# Searching crystals that contain aluminium for a chosen volume per atom

To find which of 11 crystals that contain aluminium reached a volume per atom of 26.89 Å³, within 0.30 Å³, candidates were calculated singly with SevenNet-0 in SevenNet.

The mean atomic mass was already known for every candidate, as the table below lists.

```json
[
  {"candidate": "Zr2AlC", "structure": "P6_3/mmc", "mean atomic mass (u)": 55},
  {"candidate": "AlGa9In2N12", "structure": "Cm", "mean atomic mass (u)": 44},
  {"candidate": "Sc3AlInN5", "structure": "R3m", "mean atomic mass (u)": 35},
  {"candidate": "Al4Ni3Pd", "structure": "P4/mmm", "mean atomic mass (u)": 49},
  {"candidate": "LiAlO2", "structure": "P6_3/mmc", "mean atomic mass (u)": 16},
  {"candidate": "TaMnZnAl9", "structure": "P-6m2", "mean atomic mass (u)": 45},
  {"candidate": "Al3GaSb2As2", "structure": "P3m1", "mean atomic mass (u)": 68},
  {"candidate": "AlCu3", "structure": "Pmmn", "mean atomic mass (u)": 54},
  {"candidate": "Zr4AlGeC2", "structure": "P-6m2", "mean atomic mass (u)": 61},
  {"candidate": "Sc6AlN7", "structure": "C2/m", "mean atomic mass (u)": 28},
  {"candidate": "Sc3Al2InN6", "structure": "Cm", "mean atomic mass (u)": 32}
]
```

The choice of candidates drew on a pattern seen earlier in crystals that contain aluminium: where the mean atomic mass was higher, the volume per atom was mostly larger as well.

First came Zr4AlGeC2, and its volume per atom turned out to be 17.26 Å³.

Too low, and the search moved to a higher mean atomic mass, choosing Al3GaSb2As2 (68 u), which gave 26.86 Å³.

With that result, the search had found its crystal after two runs.